# Adjusting pressure to set the volume per atom of LiZnSb (P6_3mc)

Target: a volume per atom of 19.226 Å³ (tolerance 0.090 Å³) for LiZnSb (P6_3mc), adjusted through the pressure. Method: r2SCAN, VASP 6.6.1. The computed settings are restricted to 0, 1.5, 3 and 6 GPa.

At 0 GPa, the first calculation yields 20.195 Å³. The value obtained so far is too high, and pressure lowers the volume per atom. The search therefore moved to 3 GPa, where the result is 19.203 Å³. The result agrees with the target of 19.226 Å³ within the tolerance, so no further runs were made. Exactly 19.226 Å³ is expected at about 2.93 GPa, as interpolated between the runs.